The aim is to find the biaxial strain in the (001) plane at which Al2SbAs (P-4m2) attains a mean nearest-neighbour distance of 2.551 Å (tolerance 0.002 Å). Calculations with PBEsol in Quantum ESPRESSO are used to answer this. Only the settings -2, -1, 0, +1 and +2 % are accessible to the calculations.

A first calculation is made at 0 %, with the result 2.532 Å.

At this stage the result is too low. It is known that stretching a crystal usually moves its atoms apart. The search therefore moves to +1 %, where the value is 2.541 Å.

A straight line through the last two runs reaches the target at about +2.1 %. The nearest available setting, +2 %, gives 2.550 Å.

This meets the target within the tolerance. The search concludes after three runs.